# Tuning the shear modulus of C (diamond) by pressure

Target: a shear modulus of 523.96 GPa for C (diamond), within 2.00 GPa. Setting varied: pressure. Method: PBE in Quantum ESPRESSO 7.5. For this question, the choice is limited to 0, 4, 8 and 12 GPa, since those are the only settings at which runs are possible.

We start at 12 GPa. This gives 545.12 GPa. Starting from an extreme setting, the first result was too high. Settings on that side are exhausted by definition, so we move inward to 4 GPa. The result there is 528.81 GPa. From a linear estimate through the last two points, the target should be reached at roughly 1.6 GPa. Running at the nearest setting, 0 GPa, gives 520.27 GPa. The search ends without a match. Settings 0 GPa and 4 GPa are adjacent and bracket the target of 523.96 GPa, yet both miss the tolerance. Of the two, 0 GPa comes closest with 520.27 GPa. Interpolating linearly between them puts the target at roughly 1.7 GPa.